**Finding the strain along [1-100] under uniaxial stress that sets the minimum direct gap of BN (P6_3/mmc)**

This search looks for the strain along [1-100] under uniaxial stress at which the minimum direct gap of BN (P6_3/mmc) comes to 3.33 eV, within 0.01 eV. Each run uses LDA in Quantum ESPRESSO. Only the values -1, 0, +1 and +2 % can be sampled in the calculations.

At 0 %, the first run gives 3.41 eV.

This is too high. One run does not show which way to go, so a second run is made at −1 %. It gives 3.45 eV.

From a straight line through the last two points, the target lies at about +2.0 %. The run at +2 % gives 3.34 eV.

The result is within the tolerance, so the search stops. In total we made three runs.